### Memo: which of the crystals of space group I4/mcm meets the wanted mean nearest-neighbour distance

This memo covers a search through 14 crystals of space group I4/mcm for a mean nearest-neighbour distance of 2.2652 Å, with a tolerance of 0.0300 Å. I run PBE calculations in Quantum ESPRESSO 7.5 on one candidate at a time. The table below gives the known mean atomic mass of each candidate.

```json
[
  {"candidate": "BaZrO3", "mean atomic mass (u)": 55.31},
  {"candidate": "Mo5Ge3", "mean atomic mass (u)": 87.20},
  {"candidate": "RbBa4Sb3O", "mean atomic mass (u)": 112.90},
  {"candidate": "NaAuF4", "mean atomic mass (u)": 49.33},
  {"candidate": "LuScO3", "mean atomic mass (u)": 53.58},
  {"candidate": "LaTiO3", "mean atomic mass (u)": 46.95},
  {"candidate": "Co2Cu", "mean atomic mass (u)": 60.47},
  {"candidate": "KSn2Cl5", "mean atomic mass (u)": 56.72},
  {"candidate": "HgPbSe2", "mean atomic mass (u)": 141.43},
  {"candidate": "AlBiO3", "mean atomic mass (u)": 56.79},
  {"candidate": "Ta2Si", "mean atomic mass (u)": 129.99},
  {"candidate": "CsPbCl3", "mean atomic mass (u)": 89.29},
  {"candidate": "ZnPbSe2", "mean atomic mass (u)": 107.63},
  {"candidate": "CdPbSe2", "mean atomic mass (u)": 119.39}
]
```

For crystals of space group I4/mcm, earlier results link a higher mean atomic mass to a larger mean nearest-neighbour distance in most cases. That guided which candidate I took. The first candidate is HgPbSe2, with a mean nearest-neighbour distance of 2.8866 Å. The value lies above the target, which points to a lower mean atomic mass. The next candidate is Mo5Ge3, with 87.20 u, and it yields 2.5700 Å. That is too high, so the next candidate should have a lower mean atomic mass. I chose Co2Cu, whose mean atomic mass is 60.47 u. It gives 2.2537 Å. The result meets the target value 2.2652 Å, so this is the crystal I was looking for.